The aim is to find the strain along [100] under uniaxial stress that gives WMo2Si6 (C222) a uniaxial stress of 3.30 GPa, within 0.70 GPa. This is worked out with a series of calculations using PET-MAD-S 1.6 in UPET. Results can be obtained for -2, -1, +1 and +2 % and nothing in between.

To begin with, a run at -1 % gives -3.68 GPa. With the current value too low, we can use a simple physical fact. More stretching needs more tensile stress. Following this, the search moves to +2 % and obtains 6.47 GPa. The linear estimate from the last two runs is about +1.1 %. The nearest setting to that is +1 %, and the run there gives 3.40 GPa. That is within the tolerance, so the search ends here after three runs.